# Selecting from crystals that contain selenium by minimum direct gap

We search 13 crystals that contain selenium for a minimum direct gap of 2.745 eV, within 0.090 eV, with one HSE06 calculation in VASP per candidate. The calculations use structures previously relaxed with PBE.

The mean atomic mass of each candidate is already known:

| candidate | mean atomic mass (u) |
|---|---|
| MgZn3Se2S2 (P3m1) | 55.31 |
| AlCo4CuSe8 (F-43m) | 68.43 |
| BeCd2Te2Se (P3m1) | 94.67 |
| GeSn2Te2Se (P3m1) | 107.37 |
| Ge4Te2SeS (Pmm2) | 82.09 |
| PtSnSe (P2_13) | 130.92 |
| NaLi2TiCuSe4 (P-42m) | 51.57 |
| Cd2TeSe (R3m) | 107.85 |
| Zn2Cd2SeS3 (Pm) | 66.34 |
| Mg4Te3Se (P-43m) | 69.87 |
| CdPbSeS (P6_3mc) | 107.66 |
| Pb5Te2Se3 (C2/m) | 152.81 |
| MgCd3Se2S2 (P3m1) | 72.95 |

Among crystals that contain selenium, a higher mean atomic mass has mostly gone with a smaller minimum direct gap in earlier results. The choice is guided by this.

The search begins with AlCo4CuSe8, with a minimum direct gap of 1.701 eV.

Since the result is too low, we turn to a lower mean atomic mass and take NaLi2TiCuSe4 (51.57 u). It gives 2.960 eV.

From the last two results, a straight line suggests a mean atomic mass of about 54.45 u. MgZn3Se2S2, with 55.31 u, is nearest among the rest and gives 2.564 eV.

Based on the results so far and the search rule, the wanted crystal should have a mean atomic mass between 51.57 u and 55.31 u, but none of the untried candidates falls in this range. The closest result was that of MgZn3Se2S2, 2.564 eV.